This page records a search for the pressure that brings the maximum zone-centre phonon frequency without LO shift of Ni2SbAs (P-6m2) to 306 cm⁻¹ (tolerance 2 cm⁻¹), using MACE-MPA-0 in MACE. Runs are possible at 0, 2, 4 and 8 GPa and at no other settings.

The first run, at 0 GPa, gives 260 cm⁻¹. Since the starting setting was already an extreme one and the result was too low, I could only move in one direction. The next run, with 4 GPa, gives 283 cm⁻¹. Drawing a straight line through the last two results puts the target near 8.0 GPa. So next is 8 GPa, giving 306 cm⁻¹. The target of 306 cm⁻¹ is met within the tolerance, and the search stops.